The density of Ge5C3 (Amm2) is to reach 5.9 g/cm³, within 0.1 g/cm³, by a suitable choice of pressure. Calculations with PBE in VASP find it. The search is restricted to 0, 5, 10 and 15 GPa, since no other settings can be run.

Start at 0 GPa: the result is 5.4 g/cm³. So far the result is too low, and pressure raises the density. This points to 5 GPa, which gives 5.7 g/cm³.

A linear estimate gives about 8.3 GPa. The nearest setting that can be run is 10 GPa. It gives 5.9 g/cm³. Close enough to 5.9 g/cm³, within the tolerance. Done.